Using VASP with r2SCAN, runs at several settings were made to find the biaxial strain in the (001) plane at which the volume per atom of HfWSi2O8 (Imm2) is 10.006 Å³, within 0.030 Å³. Only the settings -1, 0, +1 and +2 % were available for the runs.

Starting at 0 %, the calculation returns 9.767 Å³. Physics gives a clear hint here: stretching a crystal usually gives it more volume. With the value too low, the next setting to try was +1 %, and it produced 9.911 Å³. A linear estimate from the last two runs puts the target near +1.7 %, so I chose the nearest available setting, +2 %, where the result is 10.058 Å³. Neither +1 % nor +2 % meets the tolerance, although the target of 10.006 Å³ lies between their results and the two settings are neighbours. The closest result is 10.058 Å³, from +2 %. Drawing a straight line between both results gives about +1.6 % for the target.